**Matching a target minimum direct gap within a set of crystals of space group R3m that contain sulfur**

9 crystals of space group R3m that contain sulfur are candidates. Goal: minimum direct gap 2.21 eV within 0.10 eV. The minimum direct gap of each is computed in turn with HSE06 in VASP. Structures: relaxed with PBE prior to these calculations. For each candidate the mean atomic mass is known in advance:

```
candidate   mean atomic mass (u)
MgZn3HgS5                     58
Mg2SeS                        40
Zn5Cd2Te6S                    96
Mg2Zn3S5                      41
In2CS                         68
NaCu3SO                       44
Cu3AuSO                       73
TiSn3TeS7                     63
NaScTeS                       57
```

The choice relies on earlier results for crystals of space group R3m that contain sulfur: where the mean atomic mass is higher, the minimum direct gap is mostly smaller. First candidate: In2CS. Its minimum direct gap is 0.30 eV. The value is too low. Mg2SeS, with a lower mean atomic mass of 40 u, comes next and gives 3.58 eV. From a straight line through the last two points, the target corresponds to a mean atomic mass of about 52 u. NaScTeS, at 57 u, comes nearest among those left and yields 2.16 eV. This crystal satisfies the search for 2.21 eV. Total: three runs.